# Thickness of a film with (110) faces required for a target electron affinity of BN (zinc blende)

Calculations with HSE06@PBE in GPAW determine the thickness of a film with (110) faces at which the electron affinity of BN (zinc blende) comes to 3.605 eV, within 0.002 eV. The structures used here are those relaxed with PBE. The choice of setting is restricted to 5.1, 7.7, 10.3 and 12.8 Å.

The first run, at 10.3 Å, gives 3.600 eV. Too low, with no direction known from one run. A second run at 5.1 Å gives 3.347 eV. The last step went the wrong way, so the next run is at 12.8 Å, on the other side. It gives 3.604 eV. The target 3.605 eV is met within the tolerance, which ends the search after three runs.